The question here concerns Rb (bcc): what share of Rb replaced by Na brings its lattice parameter a to 5.44 Å, give or take 0.08 Å? Calculations with MACE-MPA-0, carried out in MACE 0.3.16, provide the answer. The settings available for the runs are limited to 0, 33.3, 66.7, 83.3 and 100 %.

A first calculation at 66.7 % returns 4.73 Å. The value so far lies below the target. Since one run cannot show the direction to go, we try 83.3 % next and obtain 4.50 Å.

If the last two results are joined by a straight line, the target falls at about 15 %. The closest setting on offer is 0 %, which gives 5.61 Å. Because the target falls between the values found at 0 % and 66.7 %, we next try 33.3 %, which gives 5.21 Å. The search ends without a suitable setting. The results for the neighbouring settings 0 % and 33.3 % lie on either side of the target of 5.44 Å, but neither falls within the tolerance. The closer of the two is 0 %, with 5.61 Å, and a straight line between the two results would reach the target at about 14 %.